**Picking a crystal by its band gap from crystals of four elements**

Task: among 14 crystals of four elements, find one with a band gap of 3.82 eV ± 0.20 eV. Each candidate is calculated separately with HSE06@PBE in GPAW. Structures were relaxed beforehand with PBEsol. The mean atomic mass of each candidate is already known:

```
candidate            mean atomic mass (u)
Al6GaBP8 (F-43m)                    30.64
Li2MgTa2O7 (I4/mmm)                 42.67
Al10Sb5As4P (P1)                    60.46
Nb2ZnCdSe7 (C2)                     83.31
NaAg2SbTe4 (I-42m)                 108.86
Cs2CdSnCl6 (P4/mmm)                 70.96
CaZr2PbO6 (P4mm)                    52.57
Sr2HfSnO6 (Fm-3m)                   56.84
BaZnTeSe (R3m)                     102.32
LuAl2InO6 (R3)                      43.97
BaZrCl2O2 (P4mm)                    55.24
Zr2HfGeO8 (P-4m2)                   46.80
Na2In2SeS3 (Cm)                     56.35
HfAl2PbO6 (R32)                     53.56
```

Guide for the choice: in earlier results for crystals of four elements, the band gap was mostly smaller where the mean atomic mass was higher. The calculation for CaZr2PbO6, the first candidate, yields 4.07 eV. The value exceeds the target, so the next candidate has a higher mean atomic mass. Na2In2SeS3, at 56.35 u, gives 2.28 eV. The value falls short of the target, so the next candidate has a lower mean atomic mass. HfAl2PbO6, at 53.56 u, gives 3.72 eV. This crystal matches the target value 3.82 eV, so the search stops after three runs.